# Finding the share of Se replaced by S at which InSe (rock salt) reaches a target volume per atom

Here the share of Se replaced by S is varied until the volume per atom of InSe (rock salt) comes to 24.0 Å³, allowing 0.1 Å³ either way. Each run is an LDA calculation in CP2K. The set of settings is fixed at 0, 25, 50, 75 and 100 %, and runs outside that set are not possible.

At 75 % the result is 22.0 Å³. Since the result is too low and a single run cannot tell the direction, I checked 100 % as well. The result there is 21.3 Å³. From a straight line through the two most recent results, the target should be at about 4 %. The run at 0 %, as close as possible to that, gives 24.0 Å³. That is within tolerance of the target, so the search stops here.